**Finding the biaxial strain in the (0001) plane that gives NiS (NiAs type) a chosen density**

Problem: find the biaxial strain in the (0001) plane for which the calculated density of NiS (NiAs type) lies within 0.01 g/cm³ of 5.57 g/cm³. Method: PBE, in VASP 6.6.1. Only the following settings are available for runs: 0, +1.2, +2.4 and +3.6 %.

A first calculation at +2.4 % yields 5.48 g/cm³.

The value so far is too low. Since stretching a crystal usually lowers its density, the next setting should be 0 %. The run at 0 % gives 5.63 g/cm³.

From a straight line through the last two points we estimate +1.0 %. The closest setting available is +1.2 %, giving 5.56 g/cm³.

That is within the tolerance, and the search is complete.

It helps to see all the runs together. The table gives them in the order in which they were done.

| strain (%) | density (g/cm³) |
|---|---|
| 2.4 | 5.48 |
| 0 | 5.63 |
| 1.2 | 5.56 |